### Searching among crystals that contain carbon for a crystal with a prescribed refractive index

In this protocol the refractive index of 12 crystals that contain carbon is calculated one crystal after the other with PBEsol in VASP until one of them reaches 2.21 within 0.05. The table below gives, for each candidate, the band gap obtained in earlier calculations.

```
candidate      structure  band gap (eV)
CaMg2C3N6           C2/m          3.729
CuAg2C3S3N3           Cm          2.040
GeCO4                I-4          4.580
CaC2                C2/m          2.051
Si5PbC6             P31m          2.030
SiSn5C6             P31m          1.486
SiCN2             Pmn2_1          1.363
ZrSi3C4             Amm2          0.823
CsLuC2O6            C2/c          4.298
Ca2MgC3N6           C2/m          3.574
GeC          zinc blende          1.526
SiC             wurtzite          2.116
```

In earlier results for crystals that contain carbon, those with a larger band gap have mostly shown a lower refractive index, and the selection of candidates relies on this.

The first candidate is SiSn5C6, for which the refractive index comes out as 3.04. To bring the value down toward the target, a crystal with a larger band gap is chosen next: Ca2MgC3N6, at 3.574 eV, which gives 1.86. This is too low, so the next candidate should have a smaller band gap. We choose SiC, whose band gap is 2.116 eV, and obtain 2.68. The search ends here without a match. Judging from the results so far and the rule that guided the selection, the sought crystal should have a band gap between 2.116 eV and 3.574 eV, yet none of the untried candidates falls within that interval. The closest result was that of Ca2MgC3N6, with 1.86.